**Searching crystals that contain aluminium for a target shear modulus**

We look for a crystal among 12 crystals that contain aluminium whose shear modulus is 79 GPa, to within 4 GPa. Candidates are calculated one by one with PBE in the unnamed code.

Earlier calculations give the formation energy for every candidate, as shown in the following table.

| candidate | structure | formation energy (eV/atom) |
|---|---|---|
| K2NaAlP2 | Ibam | -0.573 |
| TiTaAl8 | P2/m | -0.077 |
| AlRh | P3m1 | -0.385 |
| Sr2NbAlO6 | P4/mmm | -2.938 |
| La2AlGa3Ni2 | Cmmm | -0.629 |
| Al3GaIn2P6 | P3m1 | -0.435 |
| Al2PN | P-4m2 | -0.713 |
| Al4P3N | R3m | -0.577 |
| Al2Ga2AsN3 | R3m | -0.520 |
| Al2O3 | R-3c | -2.982 |
| Lu3ScAl2Ga2O12 | R3 | -2.896 |
| Sc4AlInN6 | C2/m | -1.333 |

We rely on a trend seen in earlier results for crystals that contain aluminium. Those with a higher formation energy mostly have a lower shear modulus.

1. The first candidate is Al2PN, whose shear modulus comes out at 63 GPa.
2. The value lies below the target. The next candidate, Lu3ScAl2Ga2O12, has a lower formation energy of -2.896 eV/atom and yields 77 GPa.

This crystal is the one the search was for. It took two runs to find it.